Target elastic constant C33: a search through crystals that contain thorium

Task: find which of 11 crystals that contain thorium had an elastic constant C33 of 265 GPa, within 10 GPa. The elastic constant C33 was calculated with r2SCAN in the unnamed code, one candidate at a time.

The table below records the volume per atom of the candidates, taken from earlier calculations.

```
candidate	structure	volume per atom (Å³)
ThGeO4	I4_1/amd	14.4
ThPd2Ge2	I4/mmm	18.9
ThBrN	P4/nmm	22.5
ThSb2	P4/nmm	29.8
ThAl8Cu4	I4/mmm	15.4
ThLaAg4	P6/mmm	23.7
ThAl8Ni4	I4/mmm	14.6
ThAl4C4	I4/m	12.5
ThRb2F6	P-62m	17.3
ThCs2F6	P-62m	19.4
ThSbTe	P4/nmm	30.3
```

Previous results for crystals that contain thorium had shown that the elastic constant C33 was mostly lower where the volume per atom was larger. This was used to pick candidates.

A first calculation on ThGeO4 gave an elastic constant C33 of 348 GPa. To bring the value down toward the target, a larger volume per atom was tried: ThPd2Ge2, at 18.9 Å³, which gave 200 GPa. From a straight line through the last two points, the target lay at a volume per atom of about 16.9 Å³. ThRb2F6, at 17.3 Å³, was the closest match left, and it gave 125 GPa. Against the rule of thumb, the value for ThRb2F6 moved further from the target. So the volume per atom was not the only factor, and the search continued. Since the value was too low, the next candidate needed a smaller volume per atom. ThAl8Ni4, at 14.6 Å³, was run and gave 262 GPa. Its result lay within the tolerance, so this was the crystal looked for. The search ended after four runs.